The question is which of 10 crystals that contain antimony has an effective electron mass of 0.09 mₑ, within 0.02 mₑ. The effective electron mass is calculated with LDA in VASP 6.6.1, one candidate at a time.

For each candidate, the band gap is known from previous calculations:

| candidate | structure | band gap (eV) |
|---|---|---|
| Ta2VSbO10 | Pm | 0.84 |
| Li3Hg2SbO6 | C2/m | 0.66 |
| TaSbC2 | R3m | 0.78 |
| Ga4Sb2PN | I-4 | 0.34 |
| K2TaSbO6 | P4/mmm | 0.91 |
| BaCa2Sb2 | P-3m1 | 1.04 |
| Ba2InSbSe5 | Cmc2_1 | 0.65 |
| B2SbP | R3m | 0.32 |
| Al3InSb2As2 | Fmm2 | 0.47 |
| CsHgSbSe3 | Cmc2_1 | 0.81 |

The choice of candidates rests on earlier results for crystals that contain antimony: those with a larger band gap mostly have a larger effective electron mass.

I started with Ba2InSbSe5. Its effective electron mass comes out as 0.19 mₑ. That is too high, so the next candidate has a smaller band gap: Al3InSb2As2, at 0.47 eV. It gives 0.09 mₑ. That meets the target of 0.09 mₑ, and the search stops after two runs.